Si2SnO6 (C2): choice of biaxial strain in the (010) plane for a target in-plane stress

This entry looks for the biaxial strain in the (010) plane at which Si2SnO6 (C2) has an in-plane stress of -0.96 GPa, within 0.20 GPa. The runs use PBE in GPAW. Only -2.4, -1.2, +1.2 and +2.4 % can be used as settings.

Starting at -2.4 % gives a value of -2.28 GPa. The value so far is too low. It is known that more stretching needs more tensile stress. The next setting is therefore -1.2 %. It gives -1.10 GPa. That is within the allowed distance from -0.96 GPa. The search is complete.